The lattice parameter a of Mg2Zn5O7 (R3m) as a function of pressure

At what pressure would the lattice parameter a of Mg2Zn5O7 (R3m) reach 3.13 Å, within 0.01 Å? Calculations with r2SCAN in VASP were used to find out. Only a fixed set of settings was available for the simulations: 0, 4, 8, 12 and 16 GPa.

The first run, at 0 GPa, gave 3.23 Å. With the current value too high, the search drew on a basic fact: pressure usually shortens the lattice parameters. Following it, the next run was made at 8 GPa and gave 3.17 Å. A linear estimate from the last two runs put the target near 13.3 GPa, so the run was made at 12 GPa, the closest setting available. It gave 3.15 Å. According to a linear estimate from the last two points, the target lay at about 16.0 GPa. The run at 16 GPa, the nearest setting, gave 3.13 Å. That settled it. The result lay within the tolerance, and four runs had been enough.